Which pressure gives Sn2Te6C (C222) a density of 4.185 g/cm³? A deviation of up to 0.030 g/cm³ is accepted. The density is calculated with PBE in VASP. The choice of setting is limited to 0, 1, 2 and 3 GPa.

A first calculation at 1 GPa gives 4.416 g/cm³. The result is too high, and pressure raises the density. So 0 GPa is the next setting. It yields 4.178 g/cm³. This meets the target, 4.185 g/cm³, within the tolerance. The search took two runs.